The question is this. Which of 15 crystals that contain platinum has a bulk modulus of 78 GPa, within 9 GPa? The bulk modulus is calculated for one candidate at a time, with PBEsol in VASP. The formation energy of each candidate is known from earlier calculations. The values are listed below.

| candidate | structure | formation energy (eV/atom) |
|---|---|---|
| NiPtSi2 | Pmn2_1 | -0.65 |
| TaInPt | half-Heusler | -0.38 |
| NiPtRu2 | P3m1 | 0.03 |
| CoPt7 | Fm-3m | -0.02 |
| Mg2Pt | antifluorite | -0.56 |
| Pt3Sn | Cu3Au type | -0.40 |
| PtBi2 | I4/mmm | -0.12 |
| NbPtRh2 | P4/mmm | -0.62 |
| KPtF3 | cubic perovskite | -1.55 |
| Cs2PtBr6 | Fm-3m | -1.22 |
| Cr2Pd5Pt | I4/mmm | -0.09 |
| FePtSi2 | P2_1 | -0.54 |
| PtRhRu2 | I4/mmm | 0.05 |
| Sc3AuPt2 | P-3m1 | -1.07 |
| ZrPtSi | Pnma | -1.24 |

Earlier results suggest a rule that holds for crystals that contain platinum. Where the formation energy is higher, the bulk modulus is mostly higher as well. We follow this rule in choosing candidates.

A first calculation, for PtRhRu2, gives a bulk modulus of 322 GPa.

The value is too high. A lower formation energy is called for, so ZrPtSi comes next (-1.24 eV/atom). The result is 200 GPa.

This is too high. The next candidate should have a lower formation energy. We take KPtF3, with a formation energy of -1.55 eV/atom. It gives 83 GPa.

With this result the target is met. The search ends here.